At what pressure does the mean nearest-neighbour distance of TiN (rock salt) come to 2.091 Å, within a tolerance of 0.001 Å? This is settled by calculations at the MEAM level in LAMMPS. Calculations are, however, available only at 0, 3, 6, 9 and 12 GPa, so the answer must be drawn from these settings alone.

Starting at 9 GPa, one obtains 2.098 Å. 12 GPa is the setting taken next. The reasoning is straightforward: the value is at present too high, and pressure usually brings the atoms closer together. At 12 GPa the calculation gives 2.091 Å. This agrees with the target of 2.091 Å to within the tolerance, and the search ends after two runs.